# Which of the films with (11-20) faces that contain arsenic has the wanted ionisation energy

The search covers 8 films with (11-20) faces that contain arsenic. The goal is an ionisation energy of 5.43 eV, within 0.02 eV. Each candidate is calculated in turn with PBEsol+D3(BJ) in GPAW 26.7.0. The crystal structures used here were relaxed beforehand with PBE.

The band gap of each candidate is known from earlier calculations. The table lists it.

| candidate | crystal structure | film | band gap (eV) |
|---|---|---|---|
| In2AsP(11-20) | R3m | 6.4 Å | 0.6 |
| In2SbAs(11-20) | P3m1 | 9.0 Å | 0.9 |
| AlBAs2(11-20) | R3m | 16.7 Å | 0.3 |
| GaInSbAs(11-20) | R3m | 8.8 Å | 0.8 |
| HgGeAsN(11-20) | P3m1 | 7.7 Å | 1.0 |
| AlInAs2(11-20) | R3m | 8.4 Å | 1.2 |
| Al2SbAs(11-20) | R3m | 4.2 Å | 1.7 |
| Ga2InSb2As(11-20) | P3m1 | 8.8 Å | 0.7 |

Among films with (11-20) faces that contain arsenic, those with a larger band gap mostly have a higher ionisation energy. Earlier results show this. The search uses it. The search starts with AlBAs2(11-20), whose ionisation energy is 4.57 eV. The value is too low. So the next pick is Al2SbAs(11-20), whose band gap is larger, at 1.7 eV. It gives 5.43 eV. This is the crystal sought. The search took two runs.